Sc4Al3N7 (R-3m): setting the density by biaxial strain in the (0001) plane

At which biaxial strain in the (0001) plane does Sc4Al3N7 (R-3m) reach a density of 4.264 g/cm³, to within 0.010 g/cm³? This is settled by r2SCAN calculations run in VASP 6.6.1. Runs can be done at -2, -1, 0, +1 and +2 % only.

At 0 %, the first calculation returns 4.221 g/cm³. With the value too low and the fact that stretching a crystal usually lowers its density, −2 % is the next setting to run. It yields 4.365 g/cm³. From the last two runs, a linear estimate gives roughly −0.6 %. The closest setting that can be run is −1 %, and it yields 4.292 g/cm³. Outcome: nothing within tolerance. Results for the neighbouring settings −1 % and 0 % lie on either side of 4.264 g/cm³. −1 % comes closest with 4.292 g/cm³, and a straight line between the two reaches the target at about −0.6 %.